## Finding the pressure that gives Pd (P6_3/mmc) a target density

We want the density of Pd (P6_3/mmc) to come to 12.42 g/cm³, give or take 0.03 g/cm³, and we look for the pressure that does this. Each run is a PBEsol calculation in the unnamed code. Keep in mind that runs are possible only at 0, 3, 5 and 10 GPa.

We start at 0 GPa and obtain 12.12 g/cm³.

At this point the value is too low. Recall that pressure raises the density. Following this, we move to 5 GPa, which gives 12.40 g/cm³.

This is close enough to 12.42 g/cm³, so the search is complete after two runs.